This section determines the biaxial strain in the (0001) plane for which the volume per atom of Ge3N4 (P6_3/m) is 13.26 Å³ within 0.03 Å³. All runs use PBE in GPAW. Runs are available at -1, 0, +1 and +2 % and at no intermediate or further settings.

A first run at 0 % results in 12.86 Å³. Because stretching a crystal usually gives it more volume, a value that is too low indicates which side to search. The next setting was +2 %, and the result was 13.26 Å³. Since this is close enough to 13.26 Å³, the search is complete.